The aim is to find the thickness of a film with (001) faces at which the surface energy of OsSi (P2_13) reaches 2.747 J/m², to within 0.010 J/m². This is answered with PBEsol calculations in GPAW. Only the settings 4.7, 7.1, 9.5 and 11.9 Å are available for these runs.

The search begins at 9.5 Å, where the value is 3.003 J/m².

This is above the target, and a single run does not show which way to move, so a second run is made at 7.1 Å. It gives 2.855 J/m².

The change was in the right direction but too small. A run further along, at 4.7 Å, gives 2.754 J/m².

This falls within tolerance, so the search is complete after three runs.